Dependence of the mean nearest-neighbour distance of ZrPtGe (half-Heusler) on biaxial strain in the (001) plane

For ZrPtGe (half-Heusler), the biaxial strain in the (001) plane is sought that gives a mean nearest-neighbour distance of 2.658 Å, with a tolerance of 0.001 Å. All runs use r2SCAN-L in VASP. The protocol allows calculations at -4.5, -3, -1.5 and 0 % and at no intermediate or further settings.

At 0 % the first result is 2.682 Å. The current result is too high. It is known that stretching a crystal usually moves its atoms apart, so the search moves to -1.5 %, where the value is 2.672 Å. Drawing a straight line through the two latest results puts the target near -3.6 %, so the next run is at -3 %. It gives 2.664 Å. On a linear estimate the target lies at about -4.1 %. Of the settings available, -4.5 % is nearest. It gives 2.658 Å. With this result inside the tolerance, the search is concluded.